The search described below seeks the share of P replaced by As at which AlP (zinc blende) has a volume per atom of 21.47 Å³, within 0.10 Å³, with every run done with LDA in GPAW. Runs are available at 0, 25, 50, 75 and 100 % and at no other settings, which means the setting in question can only be one of these.

The search begins at 75 %, where the result is 21.78 Å³. Since the value is too high and one run cannot indicate the direction, a second calculation is carried out at 100 %, with a result of 22.38 Å³.

The previous step moved away from the target, so the calculation is repeated at 50 %, on the other side, giving 21.20 Å³. The search ended without a setting inside the tolerance. Between the neighbouring settings 50 % and 75 %, the results bracket 21.47 Å³, yet both miss it by too much. The closest is 50 % with 21.20 Å³, while linear interpolation places the target near 62 %.